The target was a mean nearest-neighbour distance of 3.3785 Å, within 0.0300 Å. The candidates were 14 crystals of space group Imma that contain tin. I calculated one at a time, with MACE-MPA-0 in MACE. Each candidate's mean atomic mass was already available:

```
candidate,mean atomic mass (u)
GeSn3Se4,93
PbSnS2,98
HfSnO4,60
TiSnSe4,80
Cd2SnO4,58
MoSnSe4,88
SrSnO3,51
MoSnS4,57
TiSnO3,43
HfSnSe4,102
InSn,117
BaSnO3,61
WSnS4,72
ReSnS4,72
```

I chose by mean atomic mass. In earlier results for crystals of space group Imma that contain tin, crystals with a higher mean atomic mass mostly have a larger mean nearest-neighbour distance. I started with GeSn3Se4, which gave 2.8096 Å. The result was below the target. So I went to a higher mean atomic mass and chose InSn (117 u). That gave 3.3769 Å. This one fits, so I stopped here.